Here 10 crystals of three elements are searched for a minimum direct gap of 2.165 eV, within 0.200 eV, with one candidate at a time calculated by revPBE in FLEUR. Prior to the calculations, PBEsol was used to relax the crystal structures. Already known for each candidate is the mean atomic mass, given in the following table.

| candidate | mean atomic mass (u) |
|---|---|
| Li2AgN (P4/mmm) | 34 |
| Sc3InN4 (P-6m2) | 38 |
| Ga3InN4 (P3m1) | 48 |
| Cd3HgS4 (Cm) | 83 |
| GaCuSe2 (I-42d) | 73 |
| AlBO3 (R-3c) | 17 |
| Cs2TeCl6 (Fm-3m) | 67 |
| LiAgS2 (Pnnm) | 45 |
| AlB2N3 (I-4m2) | 15 |
| YScO3 (R3c) | 36 |

Earlier results for crystals of three elements show that those with a higher mean atomic mass mostly have a smaller minimum direct gap, which guides the choice among these candidates. For LiAgS2, the first candidate, the result is 0.855 eV. The value falls short, so the choice falls on a lower mean atomic mass: Li2AgN (34 u) yields 0.906 eV. With the result below the target, AlBO3 is chosen for its lower mean atomic mass of 17 u. It gives 6.114 eV. No crystal was found. According to the guiding rule and the values computed so far, the wanted structure should have a mean atomic mass between 17 u and 34 u, but no untried candidate has a value in that range. The closest result was the 0.906 eV obtained for Li2AgN.